I want the biaxial strain in the (11-20) plane at which the band gap of Mg5HgSe2S4 (P3m1) reaches 2.23 eV, within 0.01 eV. I calculate it with MGGAC in VASP. All structures had been relaxed with HSE06 first. I have no settings other than -4.5, -3, -1.5 and 0 % to work with.

At 0 % the result is 2.27 eV. I started at one end of the available settings and the value was too high. Every remaining setting lies on one side. With -3 % the value is 2.19 eV. A straight line through the last two runs reaches the target at about -1.5 %. The nearest setting available is -1.5 %, which gives 2.24 eV. This result is within the tolerance, so no further runs are needed.